The question is at what biaxial strain in the (0001) plane the Fermi velocity of TaB2 (P6/mmm) reaches 8.70 ×10⁵ m/s, to within 0.01 ×10⁵ m/s. It is answered by calculations with PBE in GPAW 26.7.0. Only -0.75, 0, +0.75 and +1.5 % are on offer as run settings.

At 0 % the calculation returns 8.59 ×10⁵ m/s. Too low so far. A second run at +1.5 % is needed to see which way to move. Result: 8.50 ×10⁵ m/s. That step made things worse, and the next run goes the other way, to -0.75 %. Result: 8.70 ×10⁵ m/s. That is within the tolerance of the target, so the search stops here after three runs.